Selecting a crystal by lattice parameter a from crystals with the Heusler structure that contain tungsten

Which of 8 crystals with the Heusler structure that contain tungsten comes to a lattice parameter a of 6.0540 Å, within 0.0200 Å? Calculations with PET-OMAD-S in UPET 0.3.1, made one candidate at a time, answer this.

The candidates and their known mean atomic masses are as follows.

| candidate | mean atomic mass (u) |
|---|---|
| RuWSi2 | 85.27 |
| RuWMo2 | 119.20 |
| RuWGe2 | 107.54 |
| V2RuW | 96.70 |
| AlRu2W | 103.24 |
| TaWMo2 | 139.17 |
| AlNi2W | 82.05 |
| NbWMo2 | 117.16 |

For crystals with the Heusler structure that contain tungsten, earlier results indicate that the lattice parameter a is mostly larger where the mean atomic mass is higher. I chose the candidates accordingly. A first calculation for V2RuW gave 6.0175 Å. This is too low, so I turned to a crystal with a higher mean atomic mass: AlRu2W, whose mean atomic mass is 103.24 u. It gave 6.0672 Å. Its value matches the target of 6.0540 Å within the tolerance, so this is the crystal I was looking for.